### Selecting among crystals of space group Pmm2 that contain phosphorus by their volume per atom

Our target is a volume per atom of 24.78 Å³, within 0.60 Å³, among 10 crystals of space group Pmm2 that contain phosphorus. Candidates are calculated one at a time with r2SCAN in the unnamed code.

For guidance we list the known mean atomic mass of each candidate:

| candidate | mean atomic mass (u) |
|---|---|
| Al2Ga4AsP5 | 46.89 |
| Ta2NbPO10 | 46.13 |
| In3As2P | 87.55 |
| Al5GaP6 | 32.54 |
| Ta2WMoP4 | 95.70 |
| AlBPN | 20.69 |
| AlGa3Sb3P | 79.05 |
| Al2In2As3P | 67.42 |
| Al2B4AsP5 | 27.25 |
| Al3InAsP3 | 45.45 |

In earlier results for crystals of space group Pmm2 that contain phosphorus, candidates with a higher mean atomic mass mostly also had a larger volume per atom, so we let the mean atomic mass steer the search.

1. The first candidate is In3As2P, with a volume per atom of 27.54 Å³.
2. Being above the target, this calls for a candidate with a lower mean atomic mass. AlGa3Sb3P, at 79.05 u, gives 26.59 Å³.
3. A straight line through the last two results puts the target at a mean atomic mass of about 62.86 u. Of the candidates left, Al2In2As3P comes nearest, with 67.42 u, and it gives 24.82 Å³.

We find 24.82 Å³ for Al2In2As3P, which is within tolerance, so the search stops after three runs.